To find which of 12 crystals that contain tungsten reaches a density of 6.487 g/cm³ within 0.400 g/cm³, the candidates are calculated one by one with PBE in VASP.

The following table gives the known mean atomic mass of every candidate.

| candidate | structure | mean atomic mass (u) |
|---|---|---|
| WMoSi2Ge2 | Cmmm | 80.2 |
| WSe3 | P6/mmm | 105.2 |
| Ta2RuW | P4/mmm | 161.7 |
| Ta4Co2WMo | P4/nmm | 140.2 |
| Li6WSnS8 | P-42m | 37.5 |
| WGeO4 | Pnna | 53.4 |
| TiCo6W | P4/mmm | 73.2 |
| Ta2OsW | Heusler | 184.0 |
| KLaMgWO6 | F-43m | 48.2 |
| TiAl6W | P4/mmm | 49.2 |
| AgW | Pmma | 145.9 |
| TaWGe4 | Cmmm | 109.2 |

As earlier results for crystals that contain tungsten show, those with a higher mean atomic mass tend to have a higher density, which serves as a guide in choosing candidates.

Starting with Li6WSnS8, the calculation gives 2.228 g/cm³.

With the value too low, WMoSi2Ge2 follows, having a higher mean atomic mass of 80.2 u. It gives 9.165 g/cm³.

A straight line through the last two results puts the target at a mean atomic mass of about 63.7 u. Of the candidates left, TiCo6W comes nearest at 73.2 u, and it gives 10.580 g/cm³.

Contrary to expectation, the value for TiCo6W moves away from the target. Clearly mean atomic mass is not the only factor, and the search continues. With the value too high, KLaMgWO6 follows, having a lower mean atomic mass of 48.2 u. It gives 6.329 g/cm³.

With this result inside the tolerance, the search among crystals ends after four runs.